Searching among crystals that contain boron for a target minimum direct gap

The question in this section is which of 13 crystals that contain boron has a minimum direct gap of 2.915 eV, to within 0.200 eV. The minimum direct gap was calculated one candidate at a time with PBE0 in VASP 6.6.1. All structures had first been relaxed with PBE, and these relaxed structures were then used for the calculations.

Below is a table of the candidates with their mean atomic mass, which is already known.

```
candidate,structure,mean atomic mass (u)
Ga3BAs4,P-43m,65
YAl2BN4,Pm,26
Al2GaBN4,Pm,24
AlInB2N4,Pm,27
AlB2AsP2,P3m1,31
AlBBiAs,P3m1,80
AlGaB2N4,Pm,22
Y2Al3BN6,P3m1,29
Ga2B2Sb2AsP,Pm,64
GaInBN3,P3m1,40
Al2InBN4,Pm,29
AlBSbAs,P3m1,59
Al3In2BN6,P3m1,34
```

For crystals that contain boron, earlier results suggest that a higher mean atomic mass usually goes with a smaller minimum direct gap. This trend helped to decide which candidate to try next.

The first candidate is Al2InBN4, and its minimum direct gap comes out as 3.904 eV. As this is too high, a crystal with a higher mean atomic mass was needed, and GaInBN3, at 40 u, gives 2.531 eV. Based on a straight line through the last two results, the mean atomic mass needed is about 37 u. The closest remaining candidate is Al3In2BN6 (34 u), giving 1.802 eV. The result for Al3In2BN6 moved away from the target, against the rule of thumb, so the mean atomic mass is clearly not all that matters. The search continues below. Since the result is too low, I moved to AlB2AsP2, whose mean atomic mass is lower at 31 u, and this gives 3.045 eV. As this falls within the tolerance, this crystal is the one sought, and no further crystals were examined.